# Finding the strain along [100] under uniaxial stress that gives CoNi3Si8 (R-3m) the volume per atom we want

Our task is to find the strain along [100] under uniaxial stress at which CoNi3Si8 (R-3m) has a volume per atom of 12.37 Å³, within 0.01 Å³. We shall do this by running LDA calculations in CP2K. Runs are possible at -2, -1, 0, +1 and +2 %, and at no other settings in between or beyond these.

A first run at +1 % returns 12.52 Å³.

At the moment the value is too high. It helps to recall that stretching a crystal usually gives it more volume. Following this, we choose -1 %, and the result is 12.43 Å³.

Fitting a straight line to the last two runs puts the target at about -2.3 %. Running at the nearest available setting, -2 %, we obtain 12.38 Å³.

This lies within the tolerance, so the search is finished after three runs.